Effect of biaxial strain in the (0001) plane on the minimum direct gap of AlSb (wurtzite)

Goal: find the biaxial strain in the (0001) plane at which AlSb (wurtzite) has a minimum direct gap of 1.339 eV, within 0.010 eV. We use HSE06@PBE calculations in GPAW. Before these calculations, all structures had been relaxed with PBE. Values are available at -0.5, 0, +0.5 and +1 %. Other settings have no entries.

We start at 0 %. This gives 1.496 eV. This is too high. One run does not show which way to go, so a second run is made at +0.5 %. It gives 1.419 eV. A linear estimate places the target at about +1.02 %. So the next run is at +1 %, which gives 1.342 eV. The result is within the tolerance, so no further run is needed.